The aim is to find which of 9 crystals of space group Cm has a longitudinal speed of sound of 4.9 km/s, within 0.1 km/s. The longitudinal speed of sound is calculated with Stillinger-Weber in LAMMPS, one candidate at a time. Earlier calculations provide the volumes per atom below for the candidates.

```
candidate      volume per atom (Å³)
Zn2Cd3Te2Se2S                27.204
Zn5SeS4                      20.519
Cd3HgTe3Se                   32.312
Cd4HgTeSe4                   28.948
Zn6Cd2SeS7                   21.443
ZnCdHg4Se6                   27.110
Zn2CdHgS4                    22.240
Zn2CdHg3Te3S3                27.433
Hg4TeSe3                     29.469
```

In crystals of space group Cm, earlier results link a larger volume per atom mostly to a lower longitudinal speed of sound. This trend guides which candidate comes next.

1. The search begins with Zn2CdHg3Te3S3, at 3.8 km/s.
2. To raise the result, Zn2CdHgS4 is chosen for its smaller volume per atom of 22.240 Å³. It gives 4.9 km/s.

With the target of 4.9 km/s met within tolerance, this crystal ends the search. In total, two runs were made.